Using PySCF 2.15.1 with PW91, we search for the pressure at which the effective hole mass of TlPbI3 (cubic perovskite) equals 0.07 mₑ to within 0.01 mₑ. All structures had first been relaxed with PBE, and the calculations were then done on those structures. Keep in mind that runs are possible at 0, 2, 4 and 6 GPa and at no other settings.

Our starting point is 6 GPa. There the result is 0.02 mₑ.

Since the first run sat at an extreme setting and gave too low a value, only one direction is left to search. The next run used 2 GPa. It gave 0.07 mₑ. This value is close enough to the target, so the search is finished.